Among 10 crystals of space group Cc that contain oxygen, the one with a band gap of 5.6 eV is to be found, to within 0.1 eV. The candidates are calculated one at a time in Quantum ESPRESSO with PBE. The table below gives the mean nearest-neighbour distance for each candidate, as obtained in earlier calculations.

| candidate | mean nearest-neighbour distance (Å) |
|---|---|
| HfGeN2O | 1.84 |
| NbBiO5 | 1.97 |
| NbAsO5 | 1.81 |
| HfWO5 | 1.87 |
| InP3O9 | 1.57 |
| SiO2 | 1.62 |
| Ti2N2O | 1.89 |
| AlInO3 | 1.84 |
| AlGaO3 | 1.81 |
| ReMoO5 | 1.89 |

From earlier results it is known that, for crystals of space group Cc that contain oxygen, the band gap is mostly smaller when the mean nearest-neighbour distance is larger. This rule, which is limited to crystals of space group Cc that contain oxygen, is followed here.

To begin with, the band gap of AlGaO3 is calculated. It is 3.1 eV. This result is too low, so a crystal with a smaller mean nearest-neighbour distance is chosen next: SiO2, whose mean nearest-neighbour distance is 1.62 Å. It gives 5.6 eV. Since the result is close enough to the target, 5.6 eV, this crystal is taken as the answer.